Reaching a target band gap for BAs (zinc blende) by adjusting the pressure

Which pressure gives BAs (zinc blende) a band gap of 1.361 eV? We accept any result within 0.004 eV. To find out, we run r2SCAN calculations in GPAW. Only the following settings can be chosen for a run: 0, 3, 6 and 12 GPa.

The first run is at 0 GPa. It gives 1.383 eV.

The first run sat at one end of the range of settings, and its result came out too high. That leaves settings on one side only. The next run, at 3 GPa, gives 1.361 eV.

We have hit the target within the tolerance. The search is over.